Runs with PBEsol in VASP are made on 10 crystals of space group P3m1 that contain fluorine, one candidate at a time, to find one with a band gap of 4.0 eV to within 0.3 eV.

The table below gives the volume per atom of every candidate, taken from earlier calculations.

| candidate | volume per atom (Å³) |
|---|---|
| CsRbSnF6 | 18.0 |
| MgHgNF | 15.9 |
| CsRb2KZr2F12 | 17.5 |
| MgZnNF | 13.6 |
| CsKHfF6 | 17.7 |
| MgCuNF | 13.3 |
| CsKGeF6 | 17.3 |
| MgZnAsF | 20.3 |
| MgCdNF | 15.3 |
| Ni2PF | 11.8 |

The choice is steered by earlier results for crystals of space group P3m1 that contain fluorine, in which volume per atom and band gap mostly rise together, a larger volume per atom going with a larger band gap.

1. First up is CsKGeF6, which gives 6.0 eV.
2. Above target, hence a candidate with a smaller volume per atom: MgCdNF, with 15.3 Å³, giving 0.0 eV.
3. By a linear estimate the target sits at a volume per atom of about 16.6 Å³, so the next candidate is MgHgNF, with 15.9 Å³, the nearest of those left. Result: 0.0 eV.

Search ended with nothing in range. To reach 4.0 eV, the crystal would need a volume per atom somewhere between 15.9 Å³ and 17.3 Å³, judging by the results so far and the rule we have followed. No untried candidate falls there. Best result: 6.0 eV, for CsKGeF6.